At which biaxial strain in the (001) plane does the in-plane stress of Al8CuRuMo2 (Pmm2) come to −6.69 GPa, within 0.60 GPa? The question is addressed by calculations with PET-OMAD-S, carried out in UPET. Because the runs were restricted to -2, -1, +1 and +2 %, intermediate settings are not considered here.

The search begins at −1 %, where the result is −3.08 GPa. It is known that more stretching needs more tensile stress. With the current value too high, the search therefore continues at −2 %, where the result is −6.47 GPa. That value is acceptable, and the search is complete.